## TiNiSi (half-Heusler): finding the biaxial strain in the (110) plane that gives the wanted band gap

The task: find the biaxial strain in the (110) plane at which TiNiSi (half-Heusler) has a band gap of 0.67 eV, within 0.01 eV. We use PBE in VASP for each run. The calculations can be done at -3.6, -2.4, -1.2 and 0 %. No other settings are available.

Our first setting is −3.6 %. It gives 0.58 eV. Since the first setting was at the end of the list and gave a value that is too low, the remaining settings all lie on one side. We take −1.2 %. The result is 0.69 eV. One result at −3.6 % and one at −1.2 % bracket the target. So we go to −2.4 %, in between. It gives 0.64 eV. So no setting hits the target. The target, 0.67 eV, falls between the results for −2.4 % and −1.2 %, two neighbouring settings, but both miss by more than the tolerance. The best we have is −1.2 %, which gives 0.69 eV. A straight line between the two results would reach the target near −1.7 %.